**Adjusting pressure to reach a target mean nearest-neighbour distance for GaSb (wurtzite)**

Question: at which pressure does the mean nearest-neighbour distance of GaSb (wurtzite) reach 2.5957 Å, within 0.0030 Å? Answered with PBEsol calculations in the unnamed plane-wave code. Calculations can be done at 0, 1, 2, 3 and 4 GPa only.

Initial setting 0 GPa gives 2.6422 Å. The value so far is too high. Since pressure usually brings the atoms closer together, the next setting is 1 GPa, which gives 2.6254 Å. Drawing a straight line through the last two results gives about 2.8 GPa. 3 GPa is the nearest setting and yields 2.5974 Å. That is near enough to 2.5957 Å, so the search ends after three runs.